Which of 12 crystals of three elements gives a minimum direct gap of 0.435 eV? We accept results within 0.100 eV. Calculations use LDA in GPAW, one candidate at a time. The crystal structures were relaxed beforehand with PBEsol. For all candidates, the mean atomic mass is known in advance:

\begin{tabular}{lrr}
\hline
candidate & structure & mean atomic mass (u) \\
\hline
ScAlN2 & P-4m2 & 25.0 \\
Cd4Se3S & P-4m2 & 89.8 \\
ScInN2 & P2/m & 46.9 \\
Cd7HgSe8 & Cm & 101.2 \\
LaLuO3 & Pnma & 72.4 \\
CdSiO3 & Cm & 37.7 \\
AgSbF4 & Pmn2\_1 & 50.9 \\
GeSnTe2 & R-3m & 111.6 \\
Rb3NbO8 & I-42m & 39.8 \\
SrCd2P2 & P-3m1 & 74.9 \\
ZnBeO2 & I-42d & 26.6 \\
MgHg2S3 & I-4m2 & 86.9 \\
\hline
\end{tabular}

Among crystals of three elements, a higher mean atomic mass mostly goes with a smaller minimum direct gap. This comes from earlier results. It helps us pick the next candidate.

For ScAlN2, the first candidate, we get 2.812 eV. The result is above the target. The next candidate should have a higher mean atomic mass. We take SrCd2P2, whose mean atomic mass is 74.9 u, and get 0.664 eV. A straight line through the last two points hits the target near a mean atomic mass of 80.2 u. The best remaining match is MgHg2S3, at 86.9 u. Its result is 0.429 eV. This crystal matches the target within the tolerance. The search is done.